Using UPET with PET-OMat-S, runs at several settings were made to find the pressure at which the lattice parameter a of Pb5Te4S (I4/mmm) is 4.511 Å, within 0.003 Å. Only the settings 0, 0.5, 1, 1.5 and 2 GPa were available for the runs.

A first run was made at 0 GPa and gave 4.578 Å.

Physics gives a clear hint here: pressure usually shortens the lattice parameters. With the value too high, the next setting to try was 1 GPa, and it produced 4.542 Å.

A linear estimate from the last two runs puts the target near 1.86 GPa, so I chose the nearest available setting, 2 GPa, where the result is 4.510 Å.

This meets the target of 4.511 Å within the tolerance, which brought the search to an end.